The question here is which of 13 crystals of three elements has a minimum direct gap of 4.903 eV, within 0.100 eV. I calculated the minimum direct gap for one candidate at a time with mBJ in VASP. The crystal structures were relaxed beforehand with a different method, HSE06. Below, each candidate is listed with its mean atomic mass, which is already known.

\begin{tabular}{lrr}
\hline
candidate & structure & mean atomic mass (u) \\
\hline
SrPb3O4 & I4mm & 97 \\
GeSnO3 & cubic perovskite & 48 \\
Na3AsSe4 & I-43m & 57 \\
Li2MoO4 & spinel & 25 \\
LaTaO4 & Cmc2\_1 & 64 \\
HfSiO4 & I4\_1/amd & 45 \\
ScNbO4 & I4\_1/a & 34 \\
CdPb4Te5 & C2/m & 158 \\
SiPbO3 & cubic perovskite & 57 \\
SnPb3O4 & I4mm & 101 \\
CaPb2O5 & C2/c & 67 \\
AlAgTe2 & I-42d & 98 \\
Na3SbSe4 & I-43m & 63 \\
\hline
\end{tabular}

For crystals of three elements, earlier results indicate that the minimum direct gap is mostly smaller where the mean atomic mass is higher. I chose the candidates accordingly.

I began with Na3SbSe4, which gave 1.903 eV. With the result too low, a lower mean atomic mass was called for, and Li2MoO4 (25 u) came next, giving 4.834 eV. This crystal is the one that was sought, and the search ended after two runs.